Here is the question. At which biaxial strain in the (110) plane does the maximum zone-centre phonon frequency without LO shift of LiAlSi (half-Heusler) reach 344 cm⁻¹, within 1 cm⁻¹? We answer it with MACE-MPA-0 calculations in MACE. There are runs at -2, -1, 0, +1 and +2 %. Those are the only settings we can use.

The search begins at 0 %, which gives 347 cm⁻¹.

The value is above the target. We do not yet know the direction, so the next run is at -1 %. That gives 361 cm⁻¹.

We moved away from the target. Turning around, we run at +1 % and get 344 cm⁻¹.

This meets the target 344 cm⁻¹ within the tolerance. No more runs are needed.